For CsF (rock salt), the pressure is sought at which the density amounts to 5.074 g/cm³, with a tolerance of 0.030 g/cm³. Calculations with r2SCAN in VASP 6.6.1 serve to find it. The settings open to calculation are restricted to 0, 1, 2, 3 and 4 GPa.

The first run, at 0 GPa, gives 4.638 g/cm³.

Because the current result is too low and pressure raises the density, the search proceeds to 1 GPa. The value found there is 4.803 g/cm³.

If the last two runs are joined by a straight line, the target is reached at about 2.6 GPa. The nearest setting that can be used is 3 GPa, where the value is 5.078 g/cm³.

With this result the target of 5.074 g/cm³ is reached within the tolerance, and the search is ended.